# Looking among crystals with the antifluorite structure for one with a given longitudinal speed of sound

The question is which of 10 crystals with the antifluorite structure has a longitudinal speed of sound of 4.03 km/s, within 0.10 km/s. The longitudinal speed of sound is calculated for one candidate at a time with SevenNet-0 in SevenNet 0.13.0. Earlier calculations already give the mean nearest-neighbour distance for every candidate, as listed here:

```
candidate  mean nearest-neighbour distance (Å)
Co2P                                      2.24
Al2Au                                     2.63
In2Cd                                     3.03
Al2Pt                                     2.58
Pd2Si                                     2.49
Mg2Si                                     2.76
In2Au                                     2.90
Ga2Au                                     2.69
K2O                                       2.80
Fe2Ni                                     2.35
```

Among crystals with the antifluorite structure, earlier results indicate that a larger mean nearest-neighbour distance usually goes with a lower longitudinal speed of sound. That trend is used to guide the search.

1. Starting with Co2P, the calculation gives 6.22 km/s.
2. That is too high, so the next candidate should have a mean nearest-neighbour distance that is larger: Ga2Au, with 2.69 Å. It gives 2.85 km/s.
3. Following a linear estimate based on the last two results, a mean nearest-neighbour distance near 2.53 Å should hit the target. Among the candidates left, Pd2Si (2.49 Å) is nearest and gives 5.13 km/s.
4. A linear estimate from the last two results points to a mean nearest-neighbour distance of roughly 2.59 Å. The nearest remaining crystal is Al2Pt (2.58 Å), and its result is 4.54 km/s.
5. A straight line through the last two results puts the target at a mean nearest-neighbour distance of about 2.66 Å. Of the remaining candidates, Al2Au comes closest at 2.63 Å, and it gives 4.19 km/s.

Unfortunately this one ends without a hit. Every result so far, read together with the rule that steered the search, points to a mean nearest-neighbour distance between 2.63 Å and 2.69 Å, and none of the candidates we haven't tried yet lies in that range. For the record, Al2Au came closest to 4.03 km/s with 4.19 km/s.